Here the pressure is varied until the volume per atom of NbPbNO2 (P4/mmm) lies within 0.1 Å³ of 12.9 Å³. Every run uses PBEsol and the program CP2K. Runs are available at 0, 3, 6 and 12 GPa only, so the answer must be sought among these settings.

A first calculation at 0 GPa yields 13.5 Å³.

It is known that pressure lowers the volume per atom. With the present result too high, that points us towards 6 GPa, and the calculation there gives 13.1 Å³.

Since the last step helped without reaching the target, we carry on to 12 GPa and find 12.8 Å³.

This lies within the tolerance, so we are finished after three runs.

If we interpolate between the calculated points, exactly 12.9 Å³ corresponds to about 10.00 GPa.